We seek the pressure that brings the change in volume per atom of YS (rock salt) to −3.8 %. The tolerance is 0.2 %. Calculations use PBEsol in VASP 6.6.1. Calculations are available only at 1.5, 3, 4.5 and 6 GPa.

The search begins at 1.5 GPa, with a result of −1.4 %. The search began at an end of the available settings. That result exceeds the target. The next candidate is 4.5 GPa, on the only side left. It yields −3.9 %. The tolerance is met, and the search ends here.